# Matching a target density across crystals of space group P6_3/mmc

Among 13 crystals of space group P6_3/mmc, we look for a density of 11.871 g/cm³, within 0.200 g/cm³. One candidate at a time, r2SCAN calculations in VASP 6.6.1 give the density. The following table gives the mean atomic mass, known in advance, for each candidate.

| candidate | mean atomic mass (u) |
|---|---|
| YS | 60.48 |
| Co2Sn | 78.86 |
| Ba3Nb2PbO9 | 63.27 |
| Nb2GaC | 66.89 |
| Nb2SiAs | 72.20 |
| NiSb | 90.23 |
| ScAgO2 | 46.21 |
| Pd | 106.42 |
| CoSi | 43.51 |
| CdAuSn | 142.70 |
| V2InC | 57.18 |
| ZrBeSi | 42.77 |
| BaRuO3 | 57.28 |

For crystals of space group P6_3/mmc, earlier results link a higher mean atomic mass to a higher density in most cases, and we pick candidates accordingly.

Our first calculation, for Nb2GaC, yields 7.696 g/cm³.

The value falls short, and Pd (mean atomic mass 106.42 u, which is higher) comes next, giving 11.778 g/cm³.

This crystal matches the target of 11.871 g/cm³, and the search ends.